To find a crystal among 10 crystals of three elements whose shear modulus is 29 GPa, within 2 GPa, we run SevenNet-l3i5 calculations in SevenNet for one candidate at a time. The following table gives the volume per atom of the candidates, as found in earlier calculations.

| candidate | structure | volume per atom (Å³) |
|---|---|---|
| VMnO4 | Cmmm | 10.042 |
| GaW3C | Pm-3m | 14.450 |
| SnS2O6 | Pa-3 | 15.434 |
| Ca2In2O5 | I4/mmm | 15.705 |
| MnCu3O4 | Fmmm | 11.621 |
| LaCr2B6 | Immm | 9.577 |
| Zn3TeO6 | R3 | 11.252 |
| Lu2Sn2O7 | C2/m | 15.789 |
| CaCuSe2 | P4/mmm | 23.152 |
| Sc3AlN4 | Pm | 12.760 |

Since earlier results for crystals of three elements show that a larger volume per atom mostly goes with a lower shear modulus, this trend serves as a guide in the search.

We begin with Ca2In2O5, which gives 37 GPa. The result is too high. Following the rule of thumb, we pick Lu2Sn2O7, which has a larger volume per atom of 15.789 Å³, and obtain 36 GPa. Since the result is too high, we move to CaCuSe2, whose volume per atom of 23.152 Å³ is larger. Its result is 14 GPa. Here the search comes to an end without success. According to the guiding rule and the values computed so far, the wanted crystal should have a volume per atom from 15.789 Å³ to 23.152 Å³, but no untried candidate lies in that range. The nearest result was that of Lu2Sn2O7, 36 GPa.